This section determines the pressure for which the lattice parameter b of GaInTe2 (I222) is 8.15 Å within 0.02 Å. All runs use MACE-MPA-0 in MACE 0.3.16. Runs are available at 0, 1, 2, 3 and 4 GPa and at no intermediate or further settings.

Starting at 0 GPa, the calculated value is 8.42 Å.

So far the result is too high. From physics, pressure usually shortens the lattice parameters. Accordingly, 2 GPa was run next, and it gave 8.16 Å.

Since this is close enough to 8.15 Å, the search is complete.